**Screening crystals of two elements for a given maximum zone-centre phonon frequency without LO shift**

Search over 10 crystals of two elements for a maximum zone-centre phonon frequency without LO shift of 268.04 cm⁻¹, to within 8.00 cm⁻¹. Calculations: PET-MAD-S 1.6 in UPET, one crystal at a time. Previously calculated mean nearest-neighbour distance per candidate:

| candidate | mean nearest-neighbour distance (Å) |
|---|---|
| Mg2Sb (antifluorite) | 2.97 |
| Al2Pt (antifluorite) | 2.56 |
| LiAu4 (R-3m) | 2.76 |
| Ta2Br (C2/m) | 2.69 |
| TiNb3 (P4/mmm) | 2.85 |
| SrGa2 (P6/mmm) | 2.80 |
| WSe3 (P4/ncc) | 2.35 |
| LiGa2 (P6/mmm) | 2.63 |
| Nb3Mo4 (C2/m) | 2.75 |
| IrO2 (rutile) | 1.96 |

Guide for the search: among crystals of two elements, the mean nearest-neighbour distance and the maximum zone-centre phonon frequency without LO shift have mostly moved in opposite directions in earlier results, a larger mean nearest-neighbour distance going with a lower maximum zone-centre phonon frequency without LO shift.

Started with Nb3Mo4. Its maximum zone-centre phonon frequency without LO shift comes out at 211.03 cm⁻¹. Going to a smaller mean nearest-neighbour distance because the value is too low: LiGa2, mean nearest-neighbour distance 2.63 Å, result 269.21 cm⁻¹. This is the crystal sought (target 268.04 cm⁻¹). Search stopped after two runs.